Calculations with PBE in VASP are used to find the biaxial strain in the (0001) plane at which the in-plane stress of Si3Ge2 (R3m) comes to -2.4 GPa, allowing a deviation of 0.5 GPa. Only the settings -2.4, -1.2, +1.2 and +2.4 % are accessible to calculation.

The search begins at +2.4 %, where the value obtained is 4.1 GPa. The next run uses +1.2 % and gives 2.2 GPa. This setting was chosen because the value so far was too high, and more stretching needs more tensile stress. According to a straight line through the last two points, the target lies at about -1.7 %. Of the available settings, -1.2 % is nearest. It yields -2.4 GPa. This result agrees with the target of -2.4 GPa within the tolerance, and the search ends after three runs.